Here is the search for an effective electron mass of 0.289 mₑ, within 0.010 mₑ, among 15 crystals that contain antimony. The effective electron mass was calculated for one candidate at a time, with r2SCAN+rVV10 in VASP. The structures had already been relaxed with PBE+D3(BJ) before any of these calculations. The table below gives the band gap for each candidate, taken from earlier calculations.

```
candidate      structure  band gap (eV)
BiSbS2I2          Pmn2_1            1.8
SnSb2O6               R3            1.6
Sb8Se5S7              Pm            1.1
BiSbI6                R3            2.4
Sb8Te5S7              Pm            0.5
BiSb3S6              R3m            0.4
Sb2SeSI2          Pmc2_1            1.6
Sb8Te3Se2S7           Pm            0.7
Bi2Sb2Te2Se3S         Cm            0.7
Sb4SeS3I4             Pm            1.7
Sb2SeSI2          Pmn2_1            1.7
AgSbO2              P4mm            0.8
SbSI                Pnma            1.8
InBi2SbSe6           R3m            0.5
InBi2SbS6            R3m            0.8
```

For crystals that contain antimony, previous results suggest that where the band gap is larger, the effective electron mass is mostly larger too. I let that guide the search.

SnSb2O6 was calculated first and gave an effective electron mass of 1.182 mₑ. Too high, so I moved to a crystal with a smaller band gap, namely BiSb3S6 (0.4 eV), which gave 0.214 mₑ. With the result too low, I turned to Sb8Te5S7, which has a larger band gap (0.5 eV), and obtained 0.295 mₑ. This crystal fits the target, so no further candidates needed checking.